Question: at which biaxial strain in the (0001) plane does SiGe (wurtzite) reach a minimum direct gap of 1.25 eV, to within 0.02 eV? The answer comes from r2SCAN calculations run in GPAW. For the structures, we relied on a prior relaxation with PBEsol. Runs exist for -2.4, -1.6, -0.8 and 0 % and for no other settings.

We start at 0 %, which gives 0.79 eV. At the end of the range, the first run gave a value that is too low. That leaves settings on one side only. Next is -0.8 %, which gives 0.94 eV. Going by a straight line through the last two runs, the target should be at about -2.45 %. Running at the nearest setting, -2.4 %, gives 1.25 eV. That is within the tolerance, so the search stops here.